Here we ask which of 10 crystals of three elements comes within 0.03 of a refractive index of 1.99. Calculations with PBEsol in VASP are run for one candidate after another. Earlier calculations give us a starting point: the minimum direct gap of each candidate, shown in the table below.

| candidate | structure | minimum direct gap (eV) |
|---|---|---|
| CaZrF6 | Fm-3m | 7.0 |
| ScTaO4 | Pc | 3.0 |
| TiSi3O8 | Cmmm | 1.7 |
| HfTiO4 | P2/c | 2.9 |
| ZnSiO3 | R3c | 3.7 |
| V2Zn2O7 | C2/m | 2.1 |
| Mg3ZnO4 | C2/m | 3.6 |
| TlTcO4 | I4_1/a | 2.3 |
| Rb3BrCl2 | P-3m1 | 4.4 |
| SiSn3O8 | P2 | 1.7 |

We can use what earlier results tell us about crystals of three elements. In these, the ones with a larger minimum direct gap mostly have a lower refractive index, and this steers the search. We begin with TlTcO4, which gives 2.08. We are too high, which points to a crystal with a larger minimum direct gap. With 3.0 eV, ScTaO4 fits, and it gives 2.37. The result for ScTaO4 moved away from the target, against the rule of thumb, so minimum direct gap is not all that matters. The search goes on. We are too high, which points to a crystal with a larger minimum direct gap. With 3.7 eV, ZnSiO3 fits, and it gives 2.01. This crystal matches the target of 1.99, so the search ends after three runs.